The aim of this search is to find which of 10 crystals of space group I4/m has a band gap of 1.232 eV, within 0.200 eV. The band gap is calculated with HSE06 in VASP 6.6.1 for one candidate at a time. All structures entering these calculations had previously been relaxed with PBE.

The table below lists the candidates together with their mean atomic mass, which is already known.

| candidate | mean atomic mass (u) |
|---|---|
| Sr2TiRuO6 | 42.0 |
| Sr2ZrTiO6 | 41.0 |
| TiRuPb2O6 | 65.9 |
| PbTiO3 | 60.6 |
| Sr2ScNbO6 | 40.9 |
| B2Te5 | 94.2 |
| TiSnPb2O6 | 67.7 |
| Ca2ScNbO6 | 31.4 |
| Sr2ZrHfO6 | 54.1 |
| Sr2HfTiO6 | 49.8 |

Earlier results suggest a useful rule for crystals of space group I4/m: where the mean atomic mass is higher, the band gap is mostly smaller. The search followed this rule in choosing candidates. The first candidate is PbTiO3, and its band gap comes out as 3.655 eV. The value exceeds the target, and the search therefore moves to a higher mean atomic mass. For B2Te5, with a mean atomic mass of 94.2 u, the result is 1.309 eV. With 1.309 eV, B2Te5 meets the target of 1.232 eV, and the search ends after two runs.